Which of 14 single layers has an energy above the bulk of 0.431 J/m², within 0.010 J/m²? I calculate the energy above the bulk candidate by candidate with r2SCAN+D3(BJ) in VASP 6.6.1. From earlier calculations I already have the mean nearest-neighbour distance for every candidate:

```
candidate    mean nearest-neighbour distance (Å)
ScTaS6                                    2.2831
Hf3Te2Se2S2                               2.6296
Sn3Se2S4                                  2.5952
W3TeSe2S3                                 2.4743
Ga5InTe6                                  2.5756
CrGeTe3                                   2.5844
ZrPt2Te3Se3                               2.5916
B4PN3                                     1.5093
Ga2In2SeS3                                2.3876
W2N3                                      2.0517
TaSeS                                     2.5108
MgZnI4                                    2.8686
W2MoSeS5                                  2.4144
LaIO                                      2.7556
```

In earlier results for single layers, the ones with a larger mean nearest-neighbour distance have mostly shown a lower energy above the bulk. This guides which candidate I try next. I begin with MgZnI4 and obtain an energy above the bulk of 0.197 J/m². The value is below the target. I move to ScTaS6, whose mean nearest-neighbour distance is smaller (2.2831 Å), and obtain 0.496 J/m². The linear estimate points to a mean nearest-neighbour distance of about 2.4104 Å. I take W2MoSeS5, whose mean nearest-neighbour distance of 2.4144 Å is nearest among the remaining ones, and get 0.448 J/m². A straight line through the last two results puts the target at a mean nearest-neighbour distance of about 2.4609 Å. Among the remaining candidates, W3TeSe2S3 comes nearest (2.4743 Å). It gives 0.475 J/m². The result for W3TeSe2S3 moved away from the target, against the rule of thumb. The mean nearest-neighbour distance is clearly not all that counts. I continue the search. With the result above the target, I go to a larger mean nearest-neighbour distance and calculate Sn3Se2S4 (2.5952 Å). It gives 0.282 J/m². I estimate with a straight line through the last two results that the target lies at a mean nearest-neighbour distance of about 2.5019 Å. The nearest remaining candidate, TaSeS (2.5108 Å), gives 0.437 J/m². This is the crystal sought. The search is complete.